Target change in volume per atom among point defects in crystals that contain selenium

Using SevenNet-0+D3(BJ) in SevenNet 0.13.0, we look through 12 point defects in crystals that contain selenium one by one for a change in volume per atom of 7.04 %, within 0.10 %. Earlier calculations provide the distance to the site's neighbours for every candidate, shown here.

| candidate | crystal structure | defect | mean distance to neighbours (Å) |
|---|---|---|---|
| Hf4TeSe7 | Pm | 14.3% Bi | 3.050 |
| TiSnSeS3 | P3m1 | Sb-doped, cell of 24 atoms | 2.856 |
| WMo3SeS7 | P3m1 | I-doped, cell of 48 atoms | 2.745 |
| Cu2ZnSnSe4 | I-4 | 10% Cd | 2.638 |
| GaInSe2 | R3m | Pb-doped, cell of 28 atoms | 2.760 |
| ZrHf2Se6 | P-3m1 | 4.17% P | 2.580 |
| In2SeS | P-6m2 | As-doped, cell of 32 atoms | 2.595 |
| InSe | P6_3/mmc | Ge-doped, cell of 32 atoms | 2.567 |
| WMoSe4 | P-6m2 | Cl-doped, −1.6% biaxial strain in the (0001) plane, cell of 24 atoms | 2.514 |
| Sb4Se3S3 | Pm | As-doped, cell of 40 atoms | 2.725 |
| Sb4SeS5 | Cm | Ti-doped, cell of 30 atoms | 2.488 |
| GaIn3TeSe3 | P3m1 | S-doped, cell of 32 atoms | 2.548 |

For point defects in crystals that contain selenium, previous results suggest that the change in volume per atom is usually larger when the distance to the site's neighbours is larger. This steers the search.

We start with As-doped In2SeS, which gives 0.43 %.

The value falls short of the target, which points to a larger distance to the site's neighbours. The next candidate is Sb-doped TiSnSeS3, with 2.856 Å, giving 1.22 %.

This is below the target, so we move to a crystal with a larger distance to the site's neighbours, namely Hf4TeSe7 with 14.3% Bi (3.050 Å), which gives 7.02 %.

This is the crystal in question, found after three runs.